# Screening of crystals of space group R3m for a target longitudinal speed of sound

A longitudinal speed of sound of 9.47 km/s, within 0.20 km/s, is the target for a search among 10 crystals of space group R3m. Each candidate is calculated in turn with PET-OMAD-S in UPET.

Listed below is the mean nearest-neighbour distance of every candidate, as known from earlier calculations.

| candidate | mean nearest-neighbour distance (Å) |
|---|---|
| Si4SnC5 | 1.9070 |
| KNbO3 | 2.0717 |
| ZnIn4P4S | 2.4743 |
| Nb3VC2N2 | 2.1482 |
| NbAg3Te3S | 2.5188 |
| ScInN2 | 2.1043 |
| InCuTeS | 2.4146 |
| HfVMoC2 | 2.1199 |
| ZrTi4Nb3N8 | 2.1361 |
| Cd2Hg2Te3Se | 2.7483 |

Earlier results for crystals of space group R3m show that those with a larger mean nearest-neighbour distance mostly have a lower longitudinal speed of sound. For crystals of space group R3m, this is used to guide the choice.

A value of 6.11 km/s is calculated for the first candidate, ScInN2.

As the last value lies below the target, Si4SnC5, with a smaller mean nearest-neighbour distance of 1.9070 Å, follows. It yields 9.48 km/s.

The crystal sought is thereby found, and no further candidates are examined.